# Control of density in MnAl (CsCl type) by biaxial strain in the (001) plane

At which biaxial strain in the (001) plane does the density of MnAl (CsCl type) come to 5.294 g/cm³, within 0.004 g/cm³? Calculations with SevenNet-l3i5, performed in SevenNet 0.13.0, are used to answer this. Calculations are available only at the following settings: 0, +0.8, +1.6 and +2.4 %.

The search begins at 0 %, which gives 5.312 g/cm³. At this stage the result is too high. It is known that stretching a crystal usually lowers its density. The search therefore moves to +1.6 %, where the value is 5.262 g/cm³. Drawing a straight line through the two most recent results gives an estimate of about +0.58 %. At +0.8 %, the nearest setting available, the value is 5.292 g/cm³. This satisfies the tolerance, and the search is concluded.

A summary of the runs, arranged in the order in which they were made, is given in the following table.

| strain (%) | density (g/cm³) |
|---|---|
| 0 | 5.312 |
| 1.6 | 5.262 |
| 0.8 | 5.292 |